The question addressed was which of 9 crystals that contain indium attains a shear modulus of 20.1 GPa, within 1.0 GPa. The shear modulus was calculated successively for single candidates, using MACE-MPA-0 with MACE 0.3.16.

For each candidate, the formation energy was determined in earlier calculations. These values are listed in the following table.

<table>
<tr><th>candidate</th><th>formation energy (eV/atom)</th></tr>
<tr><td>LaIn2BiO6 (P-3m1)</td><td>-2.093</td></tr>
<tr><td>GaInBSb3 (Cm)</td><td>0.175</td></tr>
<tr><td>Zn2AlGa2InO8 (Pm)</td><td>-1.991</td></tr>
<tr><td>Al6GaInB4As12 (P1)</td><td>-0.101</td></tr>
<tr><td>Nb6InCd (Pm-3)</td><td>0.082</td></tr>
<tr><td>Ga3InP4 (Cm)</td><td>-0.353</td></tr>
<tr><td>Al2In3As2P3 (R3m)</td><td>-0.327</td></tr>
<tr><td>AlInSn2O6 (R3)</td><td>-1.861</td></tr>
<tr><td>GaInAs2 (P-4m2)</td><td>-0.278</td></tr>
</table>

The selection is guided by earlier results for crystals that contain indium, in which a higher formation energy mostly went with a lower shear modulus. The first candidate was Al6GaInB4As12, for which a shear modulus of 32.0 GPa was obtained. Since the last result was too high, a candidate with a higher formation energy was taken. For GaInBSb3 (0.175 eV/atom), 20.7 GPa was obtained. The target of 20.1 GPa is thus met within the tolerance, and the search is concluded after two runs.